Among 11 crystals that contain silver, one with a density of 9.09 g/cm³, within 0.30 g/cm³, is sought. Each candidate gets its own MACE-MPA-0 calculation in MACE. Each candidate is listed with its mean atomic mass, which is already known.

\begin{tabular}{lrr}
\hline
candidate & structure & mean atomic mass (u) \\
\hline
ZnAg & P4/mmm & 86.6 \\
In2AgAu2 & P-3m1 & 146.3 \\
Ag3Ru3Mo2 & Amm2 & 102.3 \\
MgAgF3 & cubic perovskite & 37.8 \\
AlAgSeS & R3m & 61.5 \\
ZnAg2SnS4 & I-4 & 66.0 \\
Rb3K3Ag2O2 & Pmmm & 62.1 \\
Cd2AgAuSb2 & R3m & 128.9 \\
Sr2InAgO4 & P4/mmm & 57.7 \\
Al3Ag & C2/m & 47.2 \\
Ag6SbPTe6 & R3m & 111.8 \\
\hline
\end{tabular}

Among crystals that contain silver, a higher mean atomic mass has mostly gone with a higher density in earlier results, so that guides which candidate to try.

The first candidate is Ag3Ru3Mo2. Its density comes out as 10.84 g/cm³. The value lies above the target. A lower mean atomic mass is called for, and ZnAg2SnS4, at 66.0 u, gives 4.64 g/cm³. A linear estimate from the last two results points to a mean atomic mass near 92.1 u. The closest remaining candidate is ZnAg, at 86.6 u, which gives 8.94 g/cm³. Found after three runs: this crystal is within the tolerance of the target value.